For MnFeCoNi (Pmmm), what strain along [100] under uniaxial stress gives a volume per atom of 10.723 Å³ within 0.007 Å³? Calculations with PET-OMat-S, done in UPET, will tell us. Only a fixed set of settings is available for the runs, namely -2, -1, 0 and +1 %.

Our first calculation is at 0 %. The result is 10.809 Å³.

The result so far is too high. Since stretching a crystal usually gives it more volume, the next setting should lie on the side that corrects this, so we ran -2 %, which gave 10.725 Å³. The value is within the tolerance, which completes the search after two runs.